Adjusting the share of Zn replaced by Cd to obtain a chosen volume per atom for ZnO (wurtzite)

In this section I look for the share of Zn replaced by Cd that brings the volume per atom of ZnO (wurtzite) to 13.68 Å³, within 0.20 Å³, with calculations done in the chgnet package at the CHGNet 0.3.0 level. Only the settings 0, 33.3, 50, 83.3 and 100 % were available for the runs.

At 100 %, the first calculation gives 17.10 Å³. Run one used an end setting and came out too high. That leaves settings on one side only. Next is 50 %, which gives 14.53 Å³. The last two runs give a straight line that meets the target at roughly 33 %, and the run at the closest available setting, 33.3 %, gives 13.76 Å³. That is within the tolerance, so this run concluded the search.